We have 11 crystals of three elements and want the one whose density is 7.2 g/cm³, give or take 0.3 g/cm³. Each candidate is calculated separately with PET-OMat-S in UPET 0.3.1. The table below gives the known mean atomic mass of each candidate.

<table>
<tr><th>candidate</th><th>mean atomic mass (u)</th></tr>
<tr><td>LaOs3Pb2 (P6/mmm)</td><td>187.33</td></tr>
<tr><td>Ba2HfTe4 (I4/mmm)</td><td>137.65</td></tr>
<tr><td>Al3AsS3 (R3m)</td><td>36.01</td></tr>
<tr><td>TiMoN (P3m1)</td><td>52.61</td></tr>
<tr><td>ZrGeO3 (cubic perovskite)</td><td>42.37</td></tr>
<tr><td>Fe2NiPd (P3m1)</td><td>69.20</td></tr>
<tr><td>GaInAs2 (Cm)</td><td>83.60</td></tr>
<tr><td>SiGe2Pb (P1)</td><td>95.14</td></tr>
<tr><td>TaSiSn (P3_212)</td><td>109.25</td></tr>
<tr><td>TiAl4Co (R-3m)</td><td>35.79</td></tr>
<tr><td>NbCrN2 (Pmm2)</td><td>43.23</td></tr>
</table>

Earlier results for crystals of three elements show that those with a higher mean atomic mass mostly have a higher density. That is a useful guide when choosing the next candidate.

For Fe2NiPd, the first one tried, the density is 9.1 g/cm³. The result is above the target, so I moved to a crystal with a lower mean atomic mass, namely ZrGeO3 (42.37 u). That gives 5.0 g/cm³. A linear estimate from the last two results suggests a mean atomic mass of about 56.77 u. Among those left, TiMoN is closest with 52.61 u. Its result is 7.1 g/cm³. So this crystal is the one, found after three runs.